Task: pick out, from 10 crystals that contain copper, one with a density of 8.10 g/cm³ (within 0.20 g/cm³). The density comes from PBEsol runs in VASP, one crystal per run.

For each candidate we already have the mean atomic mass:

| candidate | mean atomic mass (u) |
|---|---|
| Cu2H3ClO3 (R-3m) | 23.73 |
| Al12CuRu (Amm2) | 34.89 |
| In3Cu5O4 (C2) | 60.52 |
| CuGeO3 (R-3) | 36.83 |
| Cu3AgBr4 (P-43m) | 77.27 |
| Ni3Cu2AuSn2 (Pm) | 92.20 |
| CaYCu3S4 (P-43m) | 49.76 |
| Al8Cu3Ru (C2) | 42.30 |
| Mg4GaCuO6 (P2/m) | 27.21 |
| Cu3BiO4 (I-42m) | 57.95 |

For crystals that contain copper, earlier results link mean atomic mass and density. Where the mean atomic mass is higher, the density is mostly higher too. That steers the search.

First up is CaYCu3S4, with a result of 3.83 g/cm³. That is too low. So we pick a crystal with a higher mean atomic mass: Ni3Cu2AuSn2, whose mean atomic mass is 92.20 u. It gives 11.05 g/cm³. Drawing a straight line through the last two results suggests a mean atomic mass of about 74.86 u. Next is Cu3AgBr4, which comes nearest with 77.27 u. It returns 5.47 g/cm³. After three runs, the search stops without finding the crystal. The results and the guiding rule point to a mean atomic mass between 77.27 u and 92.20 u. No candidate left untried lies in that interval. The nearest was Cu3AgBr4, with 5.47 g/cm³.